This workflow searches 12 crystals of space group P-4m2 for a maximum zone-centre phonon frequency without LO shift of 736.70 cm⁻¹, accepting results within 20.00 cm⁻¹. Each candidate is calculated in turn with PBEsol in VASP.

The candidates and their volume per atom, as found in earlier calculations, are as follows.

```
candidate,volume per atom (Å³)
Hf3TiO8,10.5
ScInN2,14.8
Mg2SeS,24.3
In3AsP2,26.3
Sc3AgAs2Se2,27.1
GeSnPb2,34.8
Cd2TeS,29.3
Ba2CdSe2F2,24.2
Al6AsP5,20.9
Al3GaAs2P2,21.6
AlBiSb2,35.4
TiGeO4,9.7
```

In earlier results for crystals of space group P-4m2, crystals whose volume per atom is larger mostly have a maximum zone-centre phonon frequency without LO shift that is lower. This trend steers the search. For the first candidate, Mg2SeS, the result is 325.66 cm⁻¹. As the value falls short of the target, a crystal with a smaller volume per atom is chosen next. This is TiGeO4, at 9.7 Å³, and the result is 727.28 cm⁻¹. That matches the target within the tolerance, and the search stops.